Among 17 films that contain manganese, we looked for a net spin moment per atom of 1.611 μB, within 0.070 μB. The net spin moment per atom was computed with r2SCAN in the unnamed plane-wave code for one candidate at a time. The crystal structures had been relaxed beforehand with PBE.

The candidates and their density of states near the Fermi level, taken from earlier calculations, are given below.

| candidate | crystal structure | film | DOS within 0.2 eV of the Fermi level (states/eV per atom) |
|---|---|---|---|
| NbMnGe4(100) | – | 8 Å, Ge at the surface | 0.561 |
| Mn4Al2PbSb(100) | – | 10 Å, Pb at the surface | 0.604 |
| MnCuAs(010) | Pnma | 3.7 Å | 0.494 |
| Mn3Ga2InNi6(10-10) | P-3m1 | 10.8 Å | 0.573 |
| MnTe2(001) | – | 8 Å, Mn at the surface | 0.371 |
| MnFeCo5(100) | – | 8 Å, Mn at the surface | 0.674 |
| MnFe6(001) | C2/m | 11.3 Å | 0.781 |
| MnPt3(111) | Cu3Au type | 9.1 Å | 0.867 |
| Mn2Fe3Ni5(101) | – | 10 Å, Mn at the surface | 0.633 |
| Mn2Fe3B5(010) | – | 7 Å, Mn at the surface | 0.429 |
| MnCr2Te6(001) | – | 8 Å, Cr at the surface | 0.459 |
| Mn2SiGe(100) | P2_1 | 13.8 Å | 0.445 |
| MnZnPd4(010) | P2_1/m | 4.1 Å | 0.378 |
| Mn2AlAs(100) | P2_1 | 14.1 Å | 0.508 |
| TaMn(100) | Cmmm | 11.1 Å | 0.959 |
| LaMn2Si2(101) | I4/mmm | 11.3 Å | 0.645 |
| MnSn2Te6(001) | – | 8 Å, Sn at the surface | 0.412 |

For films that contain manganese, earlier results show that the net spin moment per atom is mostly larger where the density of states near the Fermi level is higher. The search made use of this.

The first calculation, for Mn3Ga2InNi6(10-10), gives 1.206 μB. The result falls short of the target. MnFeCo5(100), with its higher density of states near the Fermi level of 0.674 states/eV per atom, gives 2.322 μB. A straight line through the last two results puts the target at a density of states near the Fermi level of about 0.610 states/eV per atom. Of the remaining candidates, Mn4Al2PbSb(100) comes nearest (0.604 states/eV per atom). It gives 1.612 μB. Its value matches 1.611 μB within the tolerance, so this crystal is the one we looked for.